The elastic constant C44 across crystals of three elements: looking for a given value

There are 14 crystals of three elements to choose from. The target is an elastic constant C44 of 49 GPa, with a tolerance of 5 GPa. The candidates are calculated one after another with r2SCAN in the unnamed plane-wave code.

Earlier calculations provide the volume per atom of all candidates. These values are listed below.

```
candidate         volume per atom (Å³)
Sn3SeS2 (P-3m1)                  25.40
SrTiO3 (I4/mcm)                  11.92
HfGeO4 (I4_1/a)                  10.33
TiTaMo (P3m1)                    16.72
TiNb2N3 (P-6m2)                  10.48
Ag2RhIr (P3m1)                   15.46
Co3IrSi4 (R3)                    11.30
ZrV3N4 (Pm-3m)                    9.65
TiMoC (I4_1md)                   12.90
GaIn3Sb4 (P-43m)                 33.55
Al3SbAs2 (P3m1)                  24.99
LaIrGe (I4_1md)                  22.71
GaAlSb2 (P3m1)                   29.15
NiAgSn2 (P-3m1)                  19.79
```

Among crystals of three elements, a larger volume per atom mostly goes with a lower elastic constant C44. This is known from earlier results. It helps us choose the next candidate.

For the first run, I chose GaIn3Sb4. Its calculated elastic constant C44 is 30 GPa.

The result falls short of the target. The next crystal needs a smaller volume per atom. GaAlSb2 fits this with 29.15 Å³. Its result is 27 GPa.

With GaAlSb2, the search moved in the wrong direction. This goes against the rule of thumb. Other things besides the volume per atom must matter. The next step follows. Since the value is too low, the search moves to a smaller volume per atom. The next candidate is Sn3SeS2, with 25.40 Å³. It gives 48 GPa.

The result lies within the tolerance. This crystal is the answer, found after three runs.